### Matching a wanted effective electron mass within a set of crystals of four elements

This search looks among 10 crystals of four elements for one with an effective electron mass of 0.158 mₑ, within 0.030 mₑ. Candidates are calculated one by one with PBEsol in VASP 6.6.1.

For each candidate, earlier calculations provide the band gap. These values are given in the table.

<table>
<tr><th>candidate</th><th>structure</th><th>band gap (eV)</th></tr>
<tr><td>MgZn4Se2S3</td><td>R3m</td><td>1.62</td></tr>
<tr><td>Zn3Cd2Te4Se</td><td>R3m</td><td>0.52</td></tr>
<tr><td>Ba6TiSiO10</td><td>I-42m</td><td>2.90</td></tr>
<tr><td>Al4GaBN6</td><td>P3m1</td><td>3.50</td></tr>
<tr><td>Mg2ZnCdS4</td><td>P3m1</td><td>1.87</td></tr>
<tr><td>KLiSnN2</td><td>P-4m2</td><td>0.58</td></tr>
<tr><td>Zn4CdTeSe4</td><td>Imm2</td><td>0.62</td></tr>
<tr><td>K4HfCO6</td><td>Imm2</td><td>3.33</td></tr>
<tr><td>Na3LiCu4O4</td><td>Imm2</td><td>1.37</td></tr>
<tr><td>K3LiNb4O12</td><td>R3m</td><td>2.26</td></tr>
</table>

For crystals of four elements, earlier results link the band gap and the effective electron mass. A larger band gap mostly means a larger effective electron mass. The choice of candidates follows this rule.

The first candidate is Ba6TiSiO10. Its effective electron mass comes out at 1.677 mₑ. Since the value is too high, we move to a smaller band gap. The candidate is Zn3Cd2Te4Se (0.52 eV), which gives 0.069 mₑ. By a linear estimate, the target needs a band gap of about 0.65 eV. Among the remaining crystals, Zn4CdTeSe4 is closest at 0.62 eV. Its result is 0.076 mₑ. The value falls short of the target. MgZn4Se2S3, whose band gap is larger at 1.62 eV, is calculated next. It gives 0.154 mₑ. The result is close enough to the target of 0.158 mₑ. This crystal is the answer, found after four runs.